Which of these 13 crystals of space group P4/mmm that contain platinum reaches a volume per atom of 14.05 Å³ within 0.20 Å³? Running them in turn with PBEsol in VASP.

Mean atomic mass is already known for every candidate. Listed below.

| candidate | mean atomic mass (u) |
|---|---|
| Co2Ni9Pt | 70.10 |
| Ag2AuPt3 | 166.33 |
| Fe7Pd6Pt | 87.47 |
| TlPt5Si | 172.55 |
| Fe2PtOs | 124.25 |
| Fe3Pt | 90.65 |
| Al6CoPtRh4 | 68.96 |
| ZnPt | 130.23 |
| Fe2Ni9Pt | 69.58 |
| MnFe6Pt | 73.14 |
| NbPtRu2 | 122.53 |
| Al4CoNiPt2 | 76.96 |
| Mn9Ni2Pt | 67.24 |

Among crystals of space group P4/mmm that contain platinum, earlier results link a higher mean atomic mass to a larger volume per atom in most cases. The choice follows this.

Began with Al6CoPtRh4, which gives 13.05 Å³. Under target, so higher mean atomic mass next. Candidate Fe3Pt, mean atomic mass 90.65 u. Result: 12.37 Å³. Fe3Pt breaks the trend. Cannot rely on mean atomic mass alone. Search goes on. Under target, so higher mean atomic mass next. Candidate ZnPt, mean atomic mass 130.23 u. Result: 13.98 Å³. So this crystal meets the target of 14.05 Å³. Search finished after three runs.